The aim is to determine the strain along [100] under uniaxial stress at which the volume per atom of Ni8W (I4/mmm) reaches 10.75 Å³ to within 0.01 Å³. The question is addressed through calculations with PBEsol in the unnamed plane-wave code. Runs were possible at -2.4, -1.2, 0, +1.2 and +2.4 % only, and the discussion below is confined to these settings.

Beginning at +2.4 %, the first run returns 10.95 Å³.

At +1.2 %, the calculation gives 10.91 Å³. This setting was selected because the preceding value was too high and because stretching a crystal usually gives it more volume.

A linear estimate based on the last two runs places the target near -3.6 %. The closest setting that can be used is -2.4 %, and there the result is 10.75 Å³.

As this value is within the tolerance of the target, the search is concluded, having required three runs in total.